Which of 12 crystals that contain aluminium has a minimum direct gap of 7.9 eV, within 0.2 eV? Candidates are calculated one at a time with G0W0@PBEsol in VASP 6.6.1. For the structures, a prior PBE relaxation was used.

For guidance, the table gives the known mean atomic mass of every candidate.

```
candidate,structure,mean atomic mass (u)
AlInP2,R3m,50.94
GaAlN2,P-4m2,31.18
YAlGa4N6,Cm,39.90
AlN,wurtzite,20.49
GaAl3N4,P3m1,25.84
NbAlO4,Cmmm,30.65
AlGaCu2O4,C2/m,35.97
Al2O3,R3m,20.39
AlInP2,P-4m2,50.94
LiAlO2,R3m,16.48
AlF3,ReO3 type,20.99
ScAl3N4,P3m1,22.74
```

Among crystals that contain aluminium, a higher mean atomic mass has mostly gone with a smaller minimum direct gap in earlier results, so the choice is made with that in mind.

The search starts with Al2O3, whose minimum direct gap comes out at 6.4 eV. The result lies below the target, so the search moves to a lower mean atomic mass. LiAlO2, at 16.48 u, gives 7.9 eV. Close enough to 7.9 eV. This crystal is the one, found after two runs.